## Finding a match for a specified density among crystals of space group Cmmm

We searched among 12 crystals of space group Cmmm for one with a density of 2.043 g/cm³, within 0.300 g/cm³, calculating the density with PBE in the unnamed plane-wave code for one candidate at a time. For all candidates, the mean atomic mass is available in advance and is summarized below.

```
candidate,mean atomic mass (u)
CaSi2N2,24.9
Cr,52.0
Sr5AlO2,62.1
Ca,40.1
MgCd3S4,61.2
ZrZnN,56.9
GaIn3SbN,91.7
Hg,200.6
ScGa5S,60.8
Bi2S,150.0
GeSn5,111.0
CaYB2,37.7
```

For crystals of space group Cmmm, a higher mean atomic mass has mostly been found alongside a higher density in earlier results, which informed the order in which candidates were examined. The first candidate, ZrZnN, gives a density of 6.581 g/cm³. This is above the target, so we turned to a crystal with a lower mean atomic mass, namely CaYB2 (37.7 u), which gives 2.253 g/cm³. Its value matches the target of 2.043 g/cm³ within the tolerance, so this is the crystal that was sought.